The volume per atom of crystals of space group I-42d: locating a target value

This example searches among 11 crystals of space group I-42d. The goal is a volume per atom of 18.761 Å³, within 0.600 Å³. Each run calculates one candidate with PBEsol in Quantum ESPRESSO. For every candidate we already know the mean atomic mass. The table gives it.

```
candidate  mean atomic mass (u)
AlCuS2                     38.7
BeSiAs2                    46.7
B2CS                       16.4
GaInN2                     53.1
InCuSe2                    84.1
SiSnP2                     52.2
Cd2GeO4                    51.6
YGaN2                      46.7
InAgSe2                    95.2
ZnSiP2                     38.9
B2SeC                      28.2
```

For crystals of space group I-42d, earlier results link the two properties: a higher mean atomic mass mostly comes with a larger volume per atom. This tells us which candidate to try.

The search begins with SiSnP2, which gives 20.645 Å³.

The result lies above the target. So we turn to BeSiAs2, which has a lower mean atomic mass of 46.7 u. Its value is 18.825 Å³.

The search ends here, since this crystal is the one we looked for.